The basal-plane lattice thermal conductivity at 300 K of Al3AsP2 (I-4m2) depends on the biaxial strain in the (110) plane. Runs with PET-OMat-S in UPET 0.3.1 are used to find where it comes to 49.0 W/(m K), within 0.1 W/(m K). Runs can only be done at -0.5, 0, +0.5 and +1 %. Nothing in between is available.

A first run at 0 % gives a value of 49.4 W/(m K). The first value lies above the target. Which way to move is not yet known, so a second run follows at −0.5 %, with 49.8 W/(m K).

Joining the last two results by a straight line gives about +0.50 % for the target. At +0.5 %, the nearest setting, the result is 48.9 W/(m K). That is close enough to the target of 49.0 W/(m K), so the search stops here after three runs.